## Searching among crystals of space group Pmmm for a target maximum zone-centre phonon frequency without LO shift

Using MACE-MPA-0 in MACE 0.3.16, we calculate the maximum zone-centre phonon frequency without LO shift of 10 crystals of space group Pmmm one at a time until one comes to 429.51 cm⁻¹, within 20.00 cm⁻¹. Earlier calculations give the following values of volume per atom for the candidates.

```
candidate,volume per atom (Å³)
MnFeNiCu,12.04
ZrHfGe2O8,11.53
TiAlCoCu,13.00
Co3Pt3Mo2,13.76
TiNbMo2N4,10.32
CsNaCd8P6,26.32
TiSi2SnO8,9.87
Al7Cu4Ru,16.16
MnFePt2,14.43
TaNbV2O8,11.57
```

Among crystals of space group Pmmm, a larger volume per atom has mostly gone together with a lower maximum zone-centre phonon frequency without LO shift in earlier results, and we use this to choose.

For the first candidate, TaNbV2O8, the calculation gives 728.95 cm⁻¹.

The value exceeds the target, so we turn to a crystal with a larger volume per atom. For Al7Cu4Ru, at 16.16 Å³, the result is 434.01 cm⁻¹.

This is the crystal we were looking for, and the search ends here.